The aim is to find the biaxial strain in its plane at which Ga2In2TeSe3 (single layer) has a mean nearest-neighbour distance of 2.5381 Å, to within 0.0010 Å. The runs use PBEsol in Quantum ESPRESSO. The settings available for the runs are 0, +0.75, +1.5 and +3 %, and no others.

We start at 0 % and get 2.5251 Å. Our value is too low, and stretching a crystal usually moves its atoms apart. The search therefore moves to +0.75 %, where we get 2.5314 Å. The linear estimate from the last two runs puts the target near +1.55 %. We run at +1.5 %, the closest setting available, and get 2.5381 Å. That is within the tolerance, and the search ends after three runs.

All runs so far are collected in the following table, in chronological order.

```
strain (%),mean nearest-neighbour distance (Å)
0,2.5251
0.75,2.5314
1.5,2.5381
```